**Which of the crystals that contain cadmium has the wanted maximum zone-centre phonon frequency without LO shift**

Which of 13 crystals that contain cadmium has a maximum zone-centre phonon frequency without LO shift of 141 cm⁻¹, to within 20 cm⁻¹? The maximum zone-centre phonon frequency without LO shift is calculated with PBEsol in VASP 6.6.1, one candidate at a time. Values of volume per atom for the candidates come from earlier calculations and are given below.

```
candidate       structure  volume per atom (Å³)
Mg2ZnCdS4            R-3m                 17.63
MgCd3O4             P-4m2                 15.09
SrCdF4             P4/nmm                 14.48
MgZn2CdO4             R3m                 12.84
Mg2Cd2Te3Se            C2                 32.00
YCdPb        half-Heusler                 27.87
Be4CdS5             I-4m2                 15.96
Cd3TeSeS               Cm                 28.84
Cs2Cd2I3Br3          R-3m                 37.02
ZnBeCdSe3            P3m1                 22.34
CdCoNiGe             P4mm                 13.19
BeCd2HgSe4           Pmm2                 25.07
Tl2CdGeTe4          I-42m                 30.26
```

For crystals that contain cadmium, earlier results link a larger volume per atom with a lower maximum zone-centre phonon frequency without LO shift in most cases. That trend steers the choice of candidate.

For CdCoNiGe, the first candidate, the maximum zone-centre phonon frequency without LO shift is 249 cm⁻¹. That is too high, so next comes a crystal with a larger volume per atom: Be4CdS5, at 15.96 Å³. It gives 634 cm⁻¹. Be4CdS5 does not follow the guide: its result is further off. Volume per atom alone does not decide the matter, and the search continues. Since the value is too high, Mg2Cd2Te3Se is chosen for its larger volume per atom of 32.00 Å³. Its result is 274 cm⁻¹. Above the target, so the search moves to a larger volume per atom. Cs2Cd2I3Br3, with 37.02 Å³, gives 155 cm⁻¹. This is the crystal that was looked for, so the search ends here.